The task is to set the biaxial strain in the (001) plane so that the density of YSc2In2N5 (Cm) is 6.329 g/cm³, give or take 0.010 g/cm³. We use PBEsol calculations in VASP. Only the following settings are possible for the runs: -1, 0, +1 and +2 %.

We begin with a run at 0 %. It gives 6.415 g/cm³. It is known that stretching a crystal usually lowers its density. The current value is too high, so the next setting was +1 %. This run gave 6.336 g/cm³. So the target of 6.329 g/cm³ is met within the tolerance. It took two runs.